### Searching among crystals that contain tellurium for a target mean nearest-neighbour distance

Using PBE+D3(BJ) in VASP 6.6.1, we compute the mean nearest-neighbour distance of 13 crystals that contain tellurium one by one until a candidate reaches 2.573 Å within 0.020 Å.

We list the known mean atomic mass of the candidates below.

```
candidate	mean atomic mass (u)
Ga2TeSe (P6_3mc)	87
NbSbTe4 (Pmn2_1)	121
Mo2TeSe3 (P-3m1)	93
W2Mo2Te3S5 (Cm)	92
NbTeSe (P-6m2)	100
Bi2Sb6Te10SeS (Pm)	127
HgSnTeSe (R3m)	131
V2Te2SeS (P3m1)	78
HfTeSe (P-6m2)	128
BiSbTe2S (Cm)	124
GaGeTe (R-3m)	90
Sc2Bi2Te3 (R-3m)	127
TeSe2 (C2)	95
```

The choice follows a trend from earlier results: among crystals that contain tellurium, a higher mean atomic mass mostly comes with a larger mean nearest-neighbour distance.

1. Our first calculation, for GaGeTe, gives 2.521 Å.
2. Since the result is too low, the next candidate has a higher mean atomic mass. TeSe2 (95 u) gives 2.564 Å.

The value matches the target of 2.573 Å within the tolerance, so this crystal ends the search after two runs.